Of 12 crystals of space group Pmm2, the one whose mean nearest-neighbour distance equals 2.437 Å to within 0.020 Å is to be identified. Calculations are done singly, with LDA using VASP 6.6.1. For all candidates, the mean atomic mass is available in advance. The values are as follows.

| candidate | mean atomic mass (u) |
|---|---|
| TaNbSiC | 78.5 |
| Al3InAs4 | 61.9 |
| Ta3VSi4 | 88.3 |
| Al3InSb4 | 85.4 |
| Ba2ZrTiO6 | 51.0 |
| La2ScTa | 125.9 |
| Al3InP4 | 40.0 |
| Zr3TiSe8 | 79.4 |
| TiWSi2 | 72.0 |
| KLaTi2O6 | 37.0 |
| Ga4AsP3 | 55.8 |
| Zr2Pt2Si3Ge | 91.2 |

Earlier results for crystals of space group Pmm2 show that those with a higher mean atomic mass mostly have a larger mean nearest-neighbour distance. This trend guides the choice of candidates here. For Al3InSb4, the first candidate, the calculation gave 2.668 Å. The result exceeds the target. The next candidate is therefore Al3InAs4, whose mean atomic mass is lower at 61.9 u. Its result was 2.461 Å. A linear estimate from the last two results placed the target at a mean atomic mass of about 59.2 u. The nearest candidate left was Ga4AsP3 (55.8 u), which gave 2.346 Å. The search ends here without a match. On the results so far and the rule that guided the search, the wanted crystal should have a mean atomic mass between 55.8 u and 61.9 u, yet none of the untried candidates falls in that range. The closest result was that of Al3InAs4, at 2.461 Å.